Among 9 films with (100) faces, one with an ionisation energy of 5.337 eV, within 0.050 eV, is sought. Calculations use LDA in SIESTA 5.4.2, one candidate per run. Before these calculations, all structures had been relaxed with PBEsol. Known band gaps of the candidates, from earlier calculations, are as follows.

```
candidate        crystal structure    film  band gap (eV)
CdCu2SiTe4(100)              I-42m  12.2 Å           0.50
AlGa4As3P2(100)              I-4m2   5.9 Å           0.19
Ga4InAs5(100)                  I-4   4.6 Å           0.51
Ga2InP3(100)                 I-4m2   5.9 Å           0.21
ZnGeN2(100)                 Pna2_1   5.4 Å           1.61
YAlO3(100)                    Pnma   5.3 Å           3.36
In3AsN2(100)                  Imm2   3.7 Å           1.54
Sc3In2N5(100)                 C2/m  18.6 Å           0.38
AlNO4(100)                    P2_1   3.9 Å           5.02
```

The choice of candidate follows a trend seen in earlier results for films with (100) faces. There, a larger band gap mostly comes with a higher ionisation energy.

1. Ga4InAs5(100) is calculated first. Its ionisation energy is 4.833 eV.
2. Since the value falls short of the target, In3AsN2(100) is chosen next for its larger band gap of 1.54 eV. Result: 5.343 eV.

This crystal satisfies the requirement, so no further candidates are checked. Total: two runs.